## A target mean nearest-neighbour distance among crystals that contain platinum

The aim is a mean nearest-neighbour distance of 2.3881 Å (within 0.0200 Å) among 11 crystals that contain platinum. PET-OMat-S calculations in UPET 0.3.1 treat one candidate at a time.

The mean atomic mass of each candidate is already known and listed below.

| candidate | structure | mean atomic mass (u) |
|---|---|---|
| HgPt | P4/mmm | 198 |
| Ag4Pt | R-3m | 125 |
| Ni2Pt2SiGe | P-6m2 | 101 |
| FeNiPdPt | Pmmm | 104 |
| La2AuPt | Amm2 | 167 |
| Ba2Pd5Pt5 | Cmmm | 149 |
| NiPt4Mo2Si5 | Pm | 98 |
| Al5Cu3Pt2 | P4/mmm | 72 |
| CoPt2Si6 | P-3m1 | 69 |
| VNiPt | Imm2 | 102 |
| Ti2Co3PtSi2 | Pm | 65 |

Guided by earlier results for crystals that contain platinum, in which a higher mean atomic mass mostly accompanies a larger mean nearest-neighbour distance, the search picks candidates accordingly.

First in line is Al5Cu3Pt2, with a mean nearest-neighbour distance of 2.6219 Å. Next is Ti2Co3PtSi2, whose mean atomic mass of 65 u is lower. Its result is 2.3890 Å. This identifies the crystal sought, which concludes the search.